## Crystals of space group Immm that contain nitrogen: search for a given band gap

The question was which of 10 crystals of space group Immm that contain nitrogen has a band gap of 2.44 eV, within 0.10 eV. We calculated the band gap for one candidate at a time with LDA in CP2K 2026.2.

Each candidate's volume per atom had been calculated earlier. These values are given below.

```
candidate,volume per atom (Å³)
ZrTi2N3,9.97
Sc4InN5,11.19
Y2AlN3,12.22
Sc2InN3,11.39
AlIn2N3,11.07
Al2GaN3,8.47
Sc2AlN3,10.03
Al2InN3,9.65
YSc2N3,11.94
AlGa2N3,8.89
```

We used a trend from earlier results for crystals of space group Immm that contain nitrogen: those with a larger volume per atom mostly have a smaller band gap.

1. For Sc2InN3, the first candidate, the result was 1.00 eV.
2. The value was below the target. We moved to a smaller volume per atom and took Al2InN3 (9.65 Å³), which gave 2.39 eV.

This crystal met 2.44 eV, which ended the search after two runs.